This entry searches 13 crystals of space group R32 for a mean nearest-neighbour distance of 2.375 Å, within 0.050 Å. Each candidate is calculated in turn with PET-OMat-S in UPET 0.3.1. For all candidates, the mean atomic mass is known in advance. It is listed here.

\begin{tabular}{lr}
\hline
candidate & mean atomic mass (u) \\
\hline
W3P2C & 104.2 \\
BaSc2SnO6 & 44.2 \\
LaLuAl2O6 & 46.4 \\
VCrO3 & 30.2 \\
Ag3BO3 & 54.6 \\
K3Zn2HgSb3 & 90.4 \\
Nb3P2C & 58.8 \\
GaInO3 & 46.5 \\
W5Mo3 & 150.9 \\
Fe3Au3O8 & 63.3 \\
KBe2BO3F2 & 17.1 \\
Nb3Cr3Ga2 & 71.8 \\
Zr3Hf2Al & 109.6 \\
\hline
\end{tabular}

Earlier results for crystals of space group R32 show that a higher mean atomic mass mostly goes with a larger mean nearest-neighbour distance. This guides the choice of candidates.

1. The first run is for W5Mo3. Its mean nearest-neighbour distance is 2.608 Å.
2. This is too high. A crystal with a lower mean atomic mass is next: W3P2C, with 104.2 u. It gives 2.362 Å.

The search ends with this crystal, after two runs. Its result is within the tolerance.